**Search over pressure for a target density of GaAs (zinc blende)**

At which pressure does the density of GaAs (zinc blende) come to 5.481 g/cm³, within 0.010 g/cm³? Runs with PBEsol in ABINIT were made to find out. Runs were possible only at the following settings: 0, 1, 2 and 3 GPa.

A first run at 2 GPa gave 5.441 g/cm³. Because pressure raises the density and the value so far was too low, the setting 3 GPa was tried next. It gave 5.509 g/cm³. Results for 2 GPa and 3 GPa, neighbouring settings, fell on either side of 5.481 g/cm³, both outside the tolerance, so no setting was found. The result for 3 GPa, 5.509 g/cm³, was the closest. On a straight line between the two results the target would be reached at about 2.6 GPa.